This section looks for a crystal among 11 crystals of 5 elements whose band gap is 2.12 eV, within 0.20 eV. Candidates are calculated one after another with HSE06 in the unnamed plane-wave code.

From earlier calculations, the candidates have the following values of the mean nearest-neighbour distance.

```
candidate       structure  mean nearest-neighbour distance (Å)
BaCaGaRuO6          F-43m                               2.1056
BaSrCa2Nb2O9        P-3m1                               2.0930
TaVSi2AsP            P4mm                               2.5119
ZnCuAgSiTe4           I-4                               2.5951
Ba2SrCaNb2O9        P-3m1                               2.1425
Sr2ZnCu2S2O2       I4/mmm                               2.3207
Rb2KTaNb2O9          P3m1                               2.0622
Al2GaCd3Bi3Te3         Cm                               2.7332
AlGaCu2Te2Se2          C2                               2.4833
Cu2SeC2SN2             Pm                               1.4956
Ag3Te2C3SN3            Cm                               1.6244
```

Within crystals of 5 elements, earlier results point to a smaller band gap for those with a larger mean nearest-neighbour distance, in most cases. This serves as a guide in the search.

A first calculation for ZnCuAgSiTe4 yields a band gap of 1.00 eV.

Since the value is below the target, a candidate with a smaller mean nearest-neighbour distance is chosen: Sr2ZnCu2S2O2, at 2.3207 Å. Its result is 2.27 eV.

The search ends here, since this crystal meets the target of 2.12 eV.